We search 10 crystals of space group Fm-3m that contain chlorine for a maximum zone-centre phonon frequency without LO shift of 283.3 cm⁻¹, within 0.8 cm⁻¹. Each candidate needs its own calculation. These use PBEsol in Quantum ESPRESSO.

The mean atomic mass is already known for each candidate. The table lists it.

| candidate | mean atomic mass (u) |
|---|---|
| Cs2TeCl6 | 67 |
| Ba2NaClO6 | 43 |
| K2TeCl6 | 46 |
| Cs2InAgCl6 | 70 |
| Cs2NaYCl6 | 59 |
| Rb2LaAgCl6 | 63 |
| Cs2NaScCl6 | 55 |
| Cs2AgSbCl6 | 71 |
| Cs2SeCl6 | 62 |
| Cs2NaLaCl6 | 64 |

The choice is guided by earlier results for crystals of space group Fm-3m that contain chlorine. In those, the mean atomic mass and the maximum zone-centre phonon frequency without LO shift mostly move in opposite directions. A higher mean atomic mass therefore points to a lower maximum zone-centre phonon frequency without LO shift.

Ba2NaClO6 is calculated first. Its maximum zone-centre phonon frequency without LO shift is 641.0 cm⁻¹. The result is above the target. The next candidate should have a higher mean atomic mass. We take Cs2AgSbCl6, whose mean atomic mass is 71 u. It gives 268.6 cm⁻¹. The last two results give a linear estimate. The target should lie at a mean atomic mass of about 70 u. Among those left, Cs2InAgCl6 is closest at 70 u. It yields 276.4 cm⁻¹. The result is below the target. The next candidate should have a lower mean atomic mass. We take Cs2NaLaCl6, whose mean atomic mass is 64 u. It gives 283.4 cm⁻¹. The value agrees with 283.3 cm⁻¹ within the tolerance. So this crystal is the one we wanted.